This search looks for the biaxial strain in the (0001) plane that gives Ga3In2Sb5 (R3m) an in-plane stress of 1.491 GPa. The tolerance is 0.200 GPa. Each run uses PBE in VASP 6.6.1. Settings are fixed in advance. They are -2, -1, +1 and +2 %, and runs are possible at these only.

First run: at -1 %, the value is -0.897 GPa.

So far the result is too low. Since more stretching needs more tensile stress, the search moves to +2 %. That run gives 1.609 GPa.

This is within the tolerance. The search ends.

Exactly 1.491 GPa would lie at about +1.86 %. This follows from interpolation between the runs.